### Choice of a crystal among crystals that contain tin by shear modulus

The task is to find, among 12 crystals that contain tin, one with a shear modulus of 16 GPa within 2 GPa. Candidates are calculated one by one with LDA in CP2K.

The following table lists the formation energy for every candidate, taken from earlier calculations.

| candidate | formation energy (eV/atom) |
|---|---|
| SiSnPb (C2/m) | 0.2731 |
| Sn3N4 (I-43d) | 0.0081 |
| Si3Sn2C (P3m1) | 0.4031 |
| ZnSnTeSe (Pm) | -0.2659 |
| ZnSn3S4 (Pm-3m) | -0.4348 |
| SnS2 (Fd-3m) | -0.4896 |
| SiGe4Sn5 (Cm) | 0.0671 |
| TiSnSe4 (P3m1) | -0.6979 |
| SiSnC (C2/m) | 0.5165 |
| Si7Sn (P-43m) | 0.0692 |
| SnSeS (P-3m1) | -0.4000 |
| Ge2Sn (P3m1) | 0.0570 |

Earlier results for crystals that contain tin show that those with a higher formation energy mostly have a higher shear modulus. This guides the choice among the candidates. The calculation for Si3Sn2C comes first and yields 49 GPa. This is too high, so the next candidate has a lower formation energy: ZnSnTeSe, at -0.2659 eV/atom. It gives 17 GPa. This crystal meets the target of 16 GPa within the tolerance and is the one that was looked for.